Finding the biaxial strain in its plane that gives GeSnSb4Te8 (single layer) a target band gap

The aim is to find the biaxial strain in its plane at which GeSnSb4Te8 (single layer) has a band gap of 0.447 eV (tolerance 0.010 eV). Calculations were run with PBEsol in VASP. The available settings are limited to 0, +1, +2 and +4 %.

Starting at +2 %, the value obtained is 0.295 eV.

The value is below the target. With only one point the direction is unclear, so +1 % is tried next, giving 0.369 eV.

On a straight-line estimate the target falls at about −0.1 %, so the next run is at the nearest setting, 0 %. It gives 0.449 eV.

The value is accepted, being within the tolerance, and the search ends.

For reference, the runs are summarised below in the order in which they were performed.

```
strain (%)  band gap (eV)
2                   0.295
1                   0.369
0                   0.449
```